# Search for a given band gap among crystals of space group P-3m1

To find which of 13 crystals of space group P-3m1 came to a band gap of 0.487 eV, within 0.070 eV, candidates were calculated singly in FLEUR MaX-R8.1 with LDA. Structural relaxation had been done beforehand with r2SCAN+D3(BJ).

The following table gives the known mean atomic mass of each candidate.

```
candidate	mean atomic mass (u)
GeSn3Se8	88.4
ZrHfS4	66.3
Bi4SeS	157.8
ZrNb3S8	52.2
TiSn3Se4S4	70.7
ZrPt3S8	77.7
BTe	69.2
BSe	44.9
BS	21.4
NbPtS4	69.4
WSnS4	71.8
PtSnSe4	104.9
ZnCd2Cl6	55.9
```

Among crystals of space group P-3m1, a higher mean atomic mass had mostly gone with a smaller band gap in earlier results. The choice was guided by this.

First, BTe was taken, giving a band gap of 1.458 eV.

A candidate with a higher mean atomic mass was needed because the result was too high. PtSnSe4, with 104.9 u, gave 0.000 eV.

The straight line through the last two points reached the target at a mean atomic mass near 93.0 u. The next candidate was therefore GeSn3Se8, whose mean atomic mass is 88.4 u. It gave 0.181 eV.

Since the value fell short of the target, the next candidate was ZrPt3S8, with a lower mean atomic mass of 77.7 u. Its result was 0.697 eV.

The search stopped at this point. Its guiding rule, applied to the results obtained so far, pointed to a mean atomic mass between 77.7 u and 88.4 u. No untried candidate had a mean atomic mass in that interval. The nearest value found was 0.697 eV, for ZrPt3S8.